The question was at which strain along [001] under uniaxial stress the mean nearest-neighbour distance of MnCuO2 (P-1) reached 1.885 Å, within 0.001 Å. We answered it with SevenNet-0 calculations in SevenNet 0.13.0. The answer had to come from runs at -1.5, 0, +1.5 and +3 %. Those were the only settings allowed.

A first run at 0 % came out at 1.874 Å. The current value was too low. The next step followed from the fact that stretching a crystal usually moves its atoms apart. We chose +3 %. It gave 1.885 Å. That met the tolerance. The search was over after two runs.